Screening of films with (11-20) faces for a target electron affinity

Calculations with PBEsol in GPAW 26.7.0 with local orbitals are performed on one candidate at a time to find which of 11 films with (11-20) faces has an electron affinity of 1.528 eV, within 0.050 eV. The geometries used here had been obtained beforehand by relaxation with r2SCAN. For each candidate, the band gap obtained in earlier calculations is given in the table below.

```
candidate,crystal structure,film,band gap (eV)
SiGe(11-20),wurtzite,"9.8 Å, H-capped",1.4
Li2HCl(11-20),R-3m,8.3 Å,3.5
Zn2BeS3(11-20),P3m1,7.3 Å,3.0
YTeCl(11-20),P6_3mc,8.5 Å,1.8
MgHgSe2(11-20),R3m,6.4 Å,1.4
Ge5C(11-20),P3m1,3.8 Å,0.4
CdS(11-20),wurtzite,10.3 Å,1.7
Si2GeSnC2(11-20),P3m1,3.5 Å,0.9
GeSn2Te2Se(11-20),P3m1,4.3 Å,0.9
Si2Ge2SnC(11-20),P3m1,3.8 Å,0.6
SiGeSn2(11-20),P3m1,"6.3 Å, H-capped",1.6
```

In earlier results for films with (11-20) faces, crystals with a larger band gap were mostly found to have a smaller electron affinity, and this was taken into account in choosing the next candidate. Calculation of GeSn2Te2Se(11-20) as the first candidate yields 3.713 eV. The value is too high, and Li2HCl(11-20), having a larger band gap of 3.5 eV, is therefore examined. It gives 1.526 eV. This crystal is therefore the one that was sought, and the search was concluded after two runs.